### Searching crystals that contain gallium for a target band gap

Goal: among 9 crystals that contain gallium, one with a band gap of 4.18 eV, within 0.06 eV. Candidates run one by one with HSE06@PBE in GPAW. The input structures are PBEsol relaxed structures.

Each candidate with its known mean atomic mass:

| candidate | mean atomic mass (u) |
|---|---|
| AlGa4P5 (I-4) | 46.07 |
| Ga6P5N (Cm) | 48.93 |
| AlGa3In2N6 (P31m) | 45.82 |
| AlGa3B2N6 (Cm) | 28.48 |
| Al2GaInN4 (I-4) | 36.82 |
| NaLiGa2Se4 (C222_1) | 60.66 |
| Al3GaAsP3 (R3m) | 39.81 |
| AlGaAsN (Cm) | 46.41 |
| Ga3As2P (I-4m2) | 65.00 |

Earlier results for crystals that contain gallium show that those with a higher mean atomic mass mostly have a smaller band gap. This guides the choice.

Beginning with NaLiGa2Se4, the result is 2.82 eV.

The value lies below the target, and a candidate with a lower mean atomic mass is taken: AlGa3In2N6 (45.82 u), which gives 2.40 eV.

Against the rule of thumb, AlGa3In2N6 lies further from the target. Mean atomic mass is not the whole story. Continuing. Since the value was too low, I went for AlGa3B2N6, with a lower mean atomic mass of 28.48 u. It came out at 4.22 eV.

This crystal lies within tolerance of the target, and the search is complete.